### Determination of the biaxial strain in the (100) plane at which YSc2AlN4 (C2/m) attains a specified volume per atom

At which biaxial strain in the (100) plane does the volume per atom of YSc2AlN4 (C2/m) come to 11.466 Å³, to within 0.040 Å³? This is answered here by PET-OMat-S calculations using UPET 0.3.1. Only the settings -2, -1, 0, +1 and +2 % can be used for runs.

Starting at 0 %, the calculation yields 11.710 Å³. A value that is too high has been obtained up to this point. Given that stretching a crystal usually gives it more volume, the next run is made at -2 %. The result is 11.352 Å³. A straight line through the last two runs reaches the target at about -1.4 %. The nearest available setting, -1 %, gives 11.532 Å³. The results for -2 % and -1 %, two adjacent settings, bracket the target of 11.466 Å³, yet neither lies within the tolerance, so no setting can be given. Of the two, -1 % comes closest, with 11.532 Å³. The target is reached at about -1.4 % when a straight line is drawn between the two results.

In the table below, each run is given in the order in which it was performed.

| strain (%) | volume per atom (Å³) |
|---|---|
| 0 | 11.710 |
| -2 | 11.352 |
| -1 | 11.532 |